At what biaxial strain in its plane does Bi2TeSe2 (single layer) reach an ionisation energy of 6.03 eV, within 0.01 eV? Calculations with LDA in CP2K 2026.2 can answer that, as follows. Runs can be set up at -2, -1, 0, +1 and +2 %, but not at any setting other than these.

The first calculation is at +1 % and yields 5.99 eV. This is too low. One run does not show which direction to move in, so the second run is at −1 %, giving 5.88 eV. Drawing a straight line through the last two points puts the target near +1.7 %. I used +2 %, the closest available setting, and got 6.03 eV. This result is close enough to 6.03 eV, and the search ends after three runs.